Which strain along [001] under uniaxial stress brings the transverse strain of MgZn3O4 (Cm) to −0.23 %, within 0.04 %, was established by successive rigid-ion Morse calculations with LAMMPS 22 Jul 2025. Only the settings -1, -0.5, +0.5 and +1 % can be examined, as the runs are restricted to these values.

The value obtained at −1 %, the starting point, is 0.41 %.

Because a crystal that is stretched in one direction usually shrinks across it, a result that is too high points to the side of the range where −0.5 % lies, and the run at that setting gave 0.20 %.

The straight line connecting the two latest results crosses the target at about +0.52 %, and the nearest available choice, +0.5 %, gives −0.21 %.

This is close enough to the target of −0.23 %, and the search ended after three runs.